## A search for density of states near the Fermi level among crystals of four elements

Target: a density of states near the Fermi level of 0.64 states/eV per atom, within 0.02 states/eV per atom. Candidates: 14 crystals of four elements. Method: SCAN in GPAW, one calculation per candidate. The geometries come from an earlier relaxation with rev-vdW-DF2.

For every candidate, the mean atomic mass is known in advance, as the table shows.

| candidate | structure | mean atomic mass (u) |
|---|---|---|
| TaMoTeSe3 | P3m1 | 107 |
| MgCuSn2H6 | Amm2 | 33 |
| AuPb2SbTe5 | P3m1 | 152 |
| Ge2Sn2Pb3C3 | P3m1 | 104 |
| ReWTeS3 | P3m1 | 99 |
| Al2CuGeSe5 | P3m1 | 65 |
| RuBPN | P-6m2 | 39 |
| VFeS2F2 | Pmm2 | 35 |
| ReWTe2Se2 | P3m1 | 131 |
| HfMoTe2S2 | P3m1 | 99 |
| TaMoTe2S2 | P3m1 | 99 |
| AuGe2SbTe5 | P3m1 | 122 |
| Si3Ge2SnC2 | P3m1 | 47 |
| AuSn2SbTe5 | P3m1 | 133 |

Previous results for crystals of four elements point to a simple pattern. Where the mean atomic mass is higher, the density of states near the Fermi level is mostly higher as well, and the search follows that.

1. We start with VFeS2F2. Its density of states near the Fermi level comes out at 0.59 states/eV per atom.
2. That is too low, so a crystal with a higher mean atomic mass is next: Si3Ge2SnC2, whose mean atomic mass is 47 u. It gives 0.18 states/eV per atom.
3. Contrary to the rule of thumb, Si3Ge2SnC2 moved the result away from the target. Other factors besides mean atomic mass are at work, so the search continues. Since the value falls short, we turn to AuPb2SbTe5, with a higher mean atomic mass of 152 u. The result is 0.65 states/eV per atom.

That is a match, which ends the search after three runs.